## Determination of the biaxial strain in the (001) plane that gives Ba2YInSe5 (Cmc2_1) a prescribed minimum direct gap

This entry determines the biaxial strain in the (001) plane at which Ba2YInSe5 (Cmc2_1) attains a minimum direct gap of 2.36 eV, within a tolerance of 0.01 eV. The calculations use GLLB-SC and were run in GPAW 26.7.0. The crystal structures had previously been relaxed with r2SCAN, and these calculations were made on the relaxed structures. The available settings are restricted to -1, -0.5, 0, +0.5 and +1 %, and no intermediate values can be computed.

The first run, at 0 %, gives 2.38 eV. As the result is too high and its dependence on the setting is not yet known, a second run is carried out at -0.5 %. The value obtained is 2.40 eV. A linear estimate from the last two results places the target near +0.50 %. The run is therefore made at +0.5 %, the closest setting available, and yields 2.36 eV. This value lies within the tolerance, so no further runs are needed.